Finding the strain along [100] under uniaxial stress that gives SnSiO4 (Cmmm) a chosen uniaxial stress

At which strain along [100] under uniaxial stress does the uniaxial stress of SnSiO4 (Cmmm) come to 2.8 GPa, within 0.5 GPa? This is answered with CHGNet 0.3.0 in the chgnet package. Runs are available only at -1.6, -0.8, +0.8 and +1.6 %.

At -0.8 %, the first run gives -2.9 GPa.

So far the value is too low. It is known that more stretching needs more tensile stress. The search therefore moves to +0.8 %, which gives 2.7 GPa. The result is close enough to the target. The search took two runs.